In this exercise we ask at which biaxial strain in the (0001) plane the density of MgGeN2 (R3m) reaches 4.30 g/cm³, within 0.01 g/cm³. We answer the question with r2SCAN calculations in VASP. The calculations in this exercise can only be run at the following settings: -0.75, 0, +0.75 and +1.5 %.

Our first run is at 0 %, and it comes out at 4.35 g/cm³. Our current result is too high, and we know that stretching a crystal usually lowers its density. This tells us which side of the range to search, and the next run, with +0.75 %, gives 4.30 g/cm³. That is close enough to the target of 4.30 g/cm³, and the search stops after two runs.